This search varies the biaxial strain in the (001) plane for Fe2NiB3 (Cmcm) until its maximum atomic spin moment comes within 0.020 μB of 0.504 μB. Each run uses PBE in the unnamed plane-wave code. Runs are possible only at -4.5, -3, -1.5 and 0 %.

The first run, at 0 %, gives 0.749 μB. The opening run takes an extreme setting. Its value comes out too high, so only the settings on one side stay in play. Next is -1.5 %, which gives 0.627 μB. By a straight line through the two latest runs, the target falls at about -3.0 %. The closest setting, -3 %, yields 0.501 μB. This lies within the tolerance, so the search ends after three runs.